Data for Mo4Te4Se3S (Cm): change in volume per atom against pressure

Calculations with rev-vdW-DF2 in VASP 6.6.1 were used to determine the pressure at which the change in volume per atom of Mo4Te4Se3S (Cm) reaches −11.39 %, within 0.40 %. No settings other than 2, 4, 6 and 8 GPa were considered in the calculations.

The search is started at 2 GPa, where −4.27 % is obtained. A value that was too high was obtained in the first run, which used one of the two extreme settings. The remaining candidates all lay on one side, and 6 GPa was taken next. The result was −9.59 %. A linear estimate through the last two results gives about 7.4 GPa. The closest available setting, 8 GPa, is used next and yields −11.56 %. The deviation from the target is within the tolerance. The search was therefore closed.

The runs are summarized in the following table in the order in which they were made.

| pressure (GPa) | change in volume (%) |
|---|---|
| 2 | −4.27 |
| 6 | −9.59 |
| 8 | −11.56 |